Among 11 crystals that contain niobium, a crystal with a formation energy of −0.99 eV/atom within 0.10 eV/atom is sought. The formation energy is obtained for one candidate after another from HSE06 calculations in the unnamed code.

Values of the mean nearest-neighbour distance from earlier calculations are available for all candidates and are tabulated below.

```json
[
  {"candidate": "Na2TaNbO6 (R3)", "mean nearest-neighbour distance (Å)": 2.0037},
  {"candidate": "Ba2NbGaO6 (P4/mmm)", "mean nearest-neighbour distance (Å)": 2.1336},
  {"candidate": "NbMoN2 (P-31m)", "mean nearest-neighbour distance (Å)": 2.1827},
  {"candidate": "TaNbAg2O6 (R3)", "mean nearest-neighbour distance (Å)": 2.0204},
  {"candidate": "TiNbAl12W2 (Pmmm)", "mean nearest-neighbour distance (Å)": 2.6804},
  {"candidate": "TaNb5N6 (P-62m)", "mean nearest-neighbour distance (Å)": 2.1896},
  {"candidate": "NbMo (CsCl type)", "mean nearest-neighbour distance (Å)": 2.7743},
  {"candidate": "NbMo2N3 (P6_322)", "mean nearest-neighbour distance (Å)": 2.1743},
  {"candidate": "Nb5MoN6 (P-31m)", "mean nearest-neighbour distance (Å)": 2.2036},
  {"candidate": "NbMoN2 (P-6m2)", "mean nearest-neighbour distance (Å)": 2.1795},
  {"candidate": "Li2TaNbO6 (R3)", "mean nearest-neighbour distance (Å)": 1.9206}
]
```

Earlier results for crystals that contain niobium show that those with a larger mean nearest-neighbour distance mostly have a higher formation energy. This guides the choice of the next candidate.

Starting with TaNbAg2O6, the calculation yields a formation energy of −2.01 eV/atom. Since the result falls short of the target, the next candidate should have a larger mean nearest-neighbour distance. This is Nb5MoN6 (2.2036 Å), which gives −0.96 eV/atom. This crystal matches the target of −0.99 eV/atom within the tolerance. The search ends after two runs.